# Search among crystals that contain nickel for a set mean nearest-neighbour distance

Target: a mean nearest-neighbour distance of 2.333 Å, within 0.020 Å, for one of 15 crystals that contain nickel. Calculations are done one at a time with PET-OMat-S in UPET. For each candidate the table gives the mean atomic mass, which is known beforehand.

```
candidate              mean atomic mass (u)
Fe3Co4Ni2Ge3 (P-3m1)                   61.5
La2NiCuSb4 (P-4m2)                    110.9
La3Ni2 (R-3)                          106.8
Ni4Pt3IrSi8 (Pm)                       77.3
Al7In2Ni6 (R3)                         51.4
Al2NiAgSn2 (P-6m2)                     76.3
CoNi4Pd5 (P-6m2)                       82.6
CoNiSi (half-Heusler)                  48.6
CoNi2Pt (P2/m)                         92.8
Ni3Sn (Cu3Au type)                     73.7
Mn4Co3Ni (P4/mmm)                      56.9
NiRuSi4 (R-3m)                         45.4
Mn3Co2Ni7 (Pmmm)                       57.8
CoNiCuPt (P4mm)                        94.1
MnCo2Ni (Pmma)                         57.9
```

Choice of candidate uses a trend from earlier results: among crystals that contain nickel, those with a higher mean atomic mass mostly have a larger mean nearest-neighbour distance.

Beginning with MnCo2Ni gives 2.471 Å.

The result is above target. Next comes CoNiSi, whose mean atomic mass is lower at 48.6 u, and it gives 2.321 Å.

This crystal fits the target, and the search ends after two runs.